The task is to find a crystal with an energy above the bulk of 0.358 J/m², within 0.010 J/m², among 11 sheets that contain oxygen. Calculations run one by one with r2SCAN+D3(BJ) in VASP. The layer spacing of each candidate is known from earlier calculations. The table below lists them.

| candidate | form | layer spacing (Å) |
|---|---|---|
| BiBrO | 3 layers | 8.2498 |
| Tl2O | 4 layers | 6.4205 |
| AlClO | 2 layers | 7.7694 |
| CuO2 | 2 layers | 3.9607 |
| LiHO | 4 layers | 4.1318 |
| CdMoTeO6 | 2 layers | 9.0649 |
| SbAsO4 | 2 layers | 5.3723 |
| CuSnO2 | 2 layers | 4.5109 |
| NbI2O | 2 layers | 7.4462 |
| BiIO | 3 layers | 9.2565 |
| LaIO | 2 layers | 9.1861 |

For sheets that contain oxygen, earlier results link layer spacing and energy above the bulk. A larger layer spacing mostly means a lower energy above the bulk. The next candidate is chosen on that basis.

Candidate 1 is CuO2. The calculated energy above the bulk is 0.616 J/m². The value is too high, so the search moves to a larger layer spacing. BiBrO has 8.2498 Å, and its result is 0.331 J/m². The two latest results on a straight line point to a layer spacing near 7.8435 Å. Of the remaining crystals, AlClO is closest, with 7.7694 Å. It gives 0.250 J/m². Unexpected: AlClO ends up further from the target. The layer spacing is not the whole story. The search continues. Because the result is too low, SbAsO4 is calculated next. Its layer spacing of 5.3723 Å is smaller, and it yields 0.491 J/m². Linear estimate: layer spacing about 6.6952 Å. Closest left: Tl2O, at 6.4205 Å. Value: 0.352 J/m². This is the crystal that was looked for. The search ends here.